For NbN (WC type), we seek the pressure at which the lattice parameter a comes to 2.942 Å within 0.002 Å, using MACE-MPA-0 calculations in MACE. Calculations are available only at 0, 3, 6, 9 and 12 GPa, so the answer must be chosen from these settings.

The search begins at 0 GPa with a value of 2.958 Å.

Because pressure usually shortens the lattice parameters, a value that is too high calls for a move to 3 GPa. That setting gives 2.950 Å.

From a linear estimate based on the last two runs, the target should lie near 6.0 GPa. The run at 6 GPa, the nearest available setting, gives 2.943 Å.

With this result inside the tolerance, the search stops.